Which of 11 crystals of space group Pbcn has a density of 13.28 g/cm³, to within 0.30 g/cm³? The density is obtained candidate by candidate from PBE calculations in VASP. Already known for all candidates is the mean atomic mass, shown in the table below.

| candidate | mean atomic mass (u) |
|---|---|
| Mo2C | 68.0 |
| Hf2O | 124.3 |
| Y2F | 65.6 |
| Al2O3 | 20.4 |
| BP | 20.9 |
| Ru2C | 71.4 |
| C3F4 | 16.0 |
| SnO2 | 50.2 |
| PbO2 | 79.7 |
| TiO2 | 26.6 |
| SiO2 | 20.0 |

In earlier work on crystals of space group Pbcn, crystals with a higher mean atomic mass were mostly found to have a higher density. The search uses this tendency to select candidates.

The search begins with SiO2, whose density comes out as 4.22 g/cm³. As the result falls short of the target, the next candidate has a higher mean atomic mass. This is Hf2O, at 124.3 u, which gives 13.41 g/cm³. This crystal thus meets the target of 13.28 g/cm³ within the tolerance and ends the search after two runs.